Estimated Vickers hardness of crystals that contain arsenic: search for a target value

Among 12 crystals that contain arsenic, one with an estimated Vickers hardness of 3.7 GPa, within 0.2 GPa, was sought. Each candidate was calculated in turn with PBEsol in VASP 6.6.1.

For each candidate the bulk modulus was known from earlier calculations, as listed in the following table.

\begin{tabular}{lrr}
\hline
candidate & structure & bulk modulus (GPa) \\
\hline
B4Sb3As & P-43m & 113 \\
Ga5As3P2 & Imm2 & 75 \\
In6SbAs3P2 & P3m1 & 55 \\
Al8Sb4As3P & I-4m2 & 63 \\
Ga3AsPN & Imm2 & 97 \\
Al5As4P & R3m & 75 \\
Al3As2N & I-4m2 & 95 \\
In3Sb2As & Imm2 & 46 \\
Ga4In3As7 & R3m & 61 \\
AlGaSbAs & Cm & 59 \\
Al3B2As3P2 & Imm2 & 97 \\
Al4SbAs2P & Cm & 69 \\
\hline
\end{tabular}

Among crystals that contain arsenic, earlier results had shown that the estimated Vickers hardness was mostly higher where the bulk modulus was higher. The candidates were picked with this in mind. B4Sb3As came first and gave an estimated Vickers hardness of 14.0 GPa. Being too high, the result pointed to a lower bulk modulus. In6SbAs3P2 (55 GPa) was calculated next and gave 3.8 GPa. This one fell within the tolerance and was taken as the result of the search for 3.7 GPa.